Using LDA in VASP, I vary the number of layers until the minimum direct gap of GaInSeS (P3m1) is 0.7 eV to within 0.1 eV. The structures are not relaxed at this level. I took them from a PBE+D3(BJ) relaxation done beforehand. Runs are possible at 1, 2, 3 and 4 layers and at no other setting.

Starting at 2 layers, I get 1.0 eV.

Above target. One run is not enough to choose a direction, so next is 4 layers, giving 0.7 eV.

Good enough: the result is within tolerance, and I made two runs in total.